One of 10 crystals that contain sulfur with a longitudinal speed of sound of 5.019 km/s, within a tolerance of 0.100 km/s, is sought. The candidates are calculated in turn with PET-OMat-S, using UPET. From earlier calculations, the volume per atom is known for each of the candidates. The table below gives these values.

```
candidate      structure  volume per atom (Å³)
Y3Au3SeS5             R3                 25.16
ZnS             wurtzite                 20.23
ZrPt2SnS8           C2/m                 22.28
Hg5SeS4               Cm                 27.72
GePbTeS              R3m                 28.18
AlGa2In3Te4S4         Pm                 27.80
Ag2HgSnSe2S2          C2                 27.16
MgCo4S6              R-3                 14.13
Rb2Li2SeS           Pmm2                 25.70
NiHS2               Cmcm                 14.33
```

Earlier results for crystals that contain sulfur show that those with a larger volume per atom mostly have a lower longitudinal speed of sound. This is used to guide the choice of candidates.

For the first candidate, Rb2Li2SeS, the calculation gives 3.605 km/s. A crystal with a smaller volume per atom is needed because the last value is too low. The choice falls on ZnS (volume per atom 20.23 Å³), which gives 5.468 km/s. A straight line through the last two points meets the target at a volume per atom of about 21.55 Å³. The candidate nearest to this among those left is ZrPt2SnS8 (22.28 Å³), which gives 3.625 km/s. For a target of 5.019 km/s, the results and the rule of the search point to a volume per atom between 20.23 Å³ and 22.28 Å³. None of the candidates not yet computed has a volume per atom in this range, and the search was therefore concluded after three runs. The closest result was that of ZnS, at 5.468 km/s.